## Screening point defects in crystals that contain gallium by change in volume per atom

Among 11 point defects in crystals that contain gallium, which has a change in volume per atom of -0.582 %? We accept a deviation of 0.100 %. The change in volume per atom comes from GFN1-xTB calculations in tblite, one candidate at a time. We already know the distances to the site's neighbours from earlier calculations. They are:

\begin{tabular}{lrrr}
\hline
candidate & crystal structure & defect & mean distance to neighbours (Å) \\
\hline
Al2Ga5As6P & R3m & Sb-doped, cell of 42 atoms & 2.64 \\
Al4Ga3As7 & R3m & Mg-doped, cell of 42 atoms & 2.50 \\
Al5GaAs6 & Pmm2 & S-doped, cell of 24 atoms & 2.47 \\
Ga2In2AsP3 & R3m & Pb-doped, cell of 32 atoms & 2.63 \\
Al2Ga3SbAs4 & R3m & C-doped, cell of 30 atoms & 2.10 \\
GaIn2As3 & P3m1 & 16.7\% Ge & 2.53 \\
Al2GaAs2P & Cm & Se-doped, cell of 36 atoms & 2.51 \\
Al2Ga2As3P & P3m1 & 8.33\% Te & 2.66 \\
AlGa2As2P & Imm2 & 10\% Pb, −1\% biaxial strain in the (010) plane & 2.75 \\
Al2GaP3 & Imm2 & Sn-doped, −2\% biaxial strain in the (100) plane, cell of 30 atoms & 2.59 \\
GaInAsP & P3m1 & 25\% Si & 2.54 \\
\hline
\end{tabular}

Earlier results for point defects in crystals that contain gallium link the two properties: a larger distance to the site's neighbours usually means a larger change in volume per atom. We use this to choose.

Starting with Se-doped Al2GaAs2P, we obtain 1.848 %.

The result exceeds the target, so a smaller distance to the site's neighbours is needed. S-doped Al5GaAs6 has 2.47 Å and gives 1.210 %.

Since the value is too high, the next candidate has a smaller distance to the site's neighbours. That is C-doped Al2Ga3SbAs4, with 2.10 Å. Its result is -4.779 %.

The search stopped after three runs without a match. The guiding rule and the results place the wanted distance to the site's neighbours between 2.10 Å and 2.47 Å. No untried crystal lies in this interval. The closest value, 1.210 %, belonged to S-doped Al5GaAs6.